This section identifies a crystal among 12 films that contain oxygen whose electron affinity equals 2.9 eV within 0.2 eV. Each candidate is calculated in turn with LDA in GPAW. The crystal structures come from a prior relaxation with r2SCAN. We list the band gap of all candidates, taken from earlier calculations, in the table below.

<table>
<tr><th>candidate</th><th>crystal structure</th><th>film</th><th>band gap (eV)</th></tr>
<tr><td>CsClO4(001)</td><td>F-43m</td><td>12.1 Å</td><td>5.4</td></tr>
<tr><td>KClO3(11-20)</td><td>R3m</td><td>17.1 Å</td><td>5.2</td></tr>
<tr><td>ZrSO(100)</td><td>P4/nmm</td><td>5.4 Å</td><td>1.6</td></tr>
<tr><td>BaO(001)</td><td>rock salt</td><td>13.7 Å</td><td>2.0</td></tr>
<tr><td>BaWO4(001)</td><td>I4_1/a</td><td>12.5 Å</td><td>4.3</td></tr>
<tr><td>BaTeO3(001)</td><td>P2_1/m</td><td>6.8 Å</td><td>3.7</td></tr>
<tr><td>SnSiO4(010)</td><td>Cmmm</td><td>12.9 Å</td><td>1.5</td></tr>
<tr><td>CuBiSeO(100)</td><td>P4/nmm</td><td>3.9 Å</td><td>0.3</td></tr>
<tr><td>Zn2AgBO4(100)</td><td>I-42m</td><td>4.7 Å</td><td>1.1</td></tr>
<tr><td>MgO(11-20)</td><td>wurtzite</td><td>13.2 Å</td><td>3.1</td></tr>
<tr><td>Al4GeO8(001)</td><td>C2/m</td><td>7.6 Å</td><td>1.9</td></tr>
<tr><td>Al2SiGeO7(010)</td><td>Cm</td><td>3.9 Å</td><td>1.0</td></tr>
</table>

The choice of candidates follows a trend seen in earlier results for films that contain oxygen. In these, a larger band gap usually comes with a smaller electron affinity. The search begins with CsClO4(001), which yields 1.8 eV. Since the result is too low, the next candidate has a smaller band gap. BaWO4(001) (4.3 eV) gives 2.8 eV. BaWO4(001) gives 2.8 eV, within the tolerance, so the search stops here after two runs.